Question: at which biaxial strain in the (0001) plane does the strain normal to the plane of CoNi3Si4 (R3) reach -1.5 %, within 0.3 %? Answered by calculations with PET-OMAD-S in UPET. The calculations can be done at -3, -1.5, +1.5 and +3 % and at no other settings.

Run 1, at -3 %, gives 3.2 %. Current value: too high. Since a crystal that is stretched in a plane usually gets thinner across it, the next setting is -1.5 %. Result: 1.5 %. A linear estimate gives about +1.1 %. Run at +1.5 %, nearest possible: -1.4 %. That meets the target -1.5 % within tolerance. Search stopped after three runs.